Using VASP 6.6.1 with revTPSS, we calculate the volume per atom of 12 crystals of three elements, one at a time, until one reaches 14.253 Å³ within 0.600 Å³. The mean atomic mass is already known for each candidate and is listed below.

```
candidate,mean atomic mass (u)
MgCdSe2 (P3m1),73.7
ZnCdO2 (R3m),52.4
Sc3SnB (Pm-3m),52.9
AgBiO2 (R-3m),87.2
GaAlAs2 (Pmn2_1),61.6
MgZnSe2 (P3m1),61.9
TiSi3O8 (C2/m),21.7
CdCN2 (R-3m),38.1
HfSn3O6 (P4/mmm),63.1
CaSnPb2 (P4/mmm),143.3
Mo2AlC (P6_3/mmc),57.7
GeSn3C4 (P-43m),59.6
```

Earlier results for crystals of three elements show that those with a higher mean atomic mass mostly have a larger volume per atom, which guides our choice among them. Sc3SnB comes first, and its volume per atom is 19.812 Å³. To bring the value down, the search moves to a lower mean atomic mass and takes TiSi3O8 (21.7 u), which gives 8.564 Å³. Fitting a straight line to the last two results gives a mean atomic mass near 37.5 u. Running CdCN2, at 38.1 u, yields 13.462 Å³. A straight line through the last two results puts the target at a mean atomic mass of about 40.7 u. The closest remaining candidate is ZnCdO2 (52.4 u), which gives 14.186 Å³. ZnCdO2 meets the target with 14.186 Å³, after four runs.